The goal is the strain along [001] under uniaxial stress at which BaTiO3 (P4mm) has a minimum direct gap of 2.329 eV, to within 0.005 eV. Each run uses PBE in SIESTA 5.4.2. Only -0.8, 0, +0.8 and +1.6 % are open to calculation.

We start at 0 % and get 2.296 eV. The value is too low. One run cannot tell the direction. We try −0.8 % next and get 2.257 eV. A straight line through the last two runs reaches the target near +0.68 %. The nearest available setting is +0.8 %, which gives 2.329 eV. The target is 2.329 eV, and this result lies within the tolerance. We stop here.